At what biaxial strain in the (100) plane does the volume per atom of CuBiTeSe (Pmc2_1) come to 31.534 Å³ within 0.070 Å³? I determined this with revPBE calculations in SIESTA 5.4.2. The available runs cover 0, +1, +2 and +3 % and nothing in between.

The first run, at +3 %, gives 32.424 Å³. At this point the value was too high, and it is known that stretching a crystal usually gives it more volume. Following that, I tried +1 %, which gave 31.521 Å³. This lies close enough to the target of 31.534 Å³, and I stopped after two runs. By interpolation between runs, the value would be exactly 31.534 Å³ at about +1.03 %.